### Volume per atom of ZnIn2SnO6 (R3) and the strain along [0001] under uniaxial stress required for a given value

This entry determines, by calculations with PBEsol+D3 in SIESTA, the strain along [0001] under uniaxial stress that brings the volume per atom of ZnIn2SnO6 (R3) to 12.186 Å³ within 0.020 Å³. Calculations are available at the following settings only: -2.4, -1.2, 0, +1.2 and +2.4 %.

The search begins at 0 %, which gives 12.107 Å³. The value so far is too low. Since stretching a crystal usually gives it more volume, the next setting is +2.4 %, which gives 12.260 Å³. From the last two runs, a linear estimate puts the target at about +1.2 %. At +1.2 %, the nearest setting to this, the result is 12.183 Å³. This falls within the tolerance of the target, so the search ends.